We want to find the biaxial strain in the (0001) plane at which Mg3ZnO4 (R-3m) has a minimum direct gap of 3.936 eV, within 0.010 eV. The runs are done with r2SCAN, using VASP. The crystal structures were relaxed beforehand with PBE. We should keep in mind that runs can only be made at the following settings: -3, -2, -1 and 0 %.

The first calculation is done at 0 %. It gives 3.862 eV.

The first run used a setting at one end of the available range, and its value came out too low. Only settings on one side remain, so the next run uses -1 %. It gives 3.933 eV. This result is within the tolerance, so the search is finished.